This entry determines, by LDA calculations in VASP 6.6.1, the pressure at which Al3BN4 (P3m1) attains a mean nearest-neighbour distance of 1.737 Å within 0.001 Å. I can only run calculations at the following settings: 0, 2, 4 and 6 GPa.

Beginning with 0 GPa, I get 1.750 Å. Because pressure usually brings the atoms closer together, a value that is too high tells me which side to search. I choose 2 GPa and obtain 1.746 Å. On a straight line through the last two runs the target lies at about 6.5 GPa, so I go to 6 GPa, the nearest setting on offer. It gives 1.737 Å. This meets the target of 1.737 Å within the tolerance, so no further run is needed.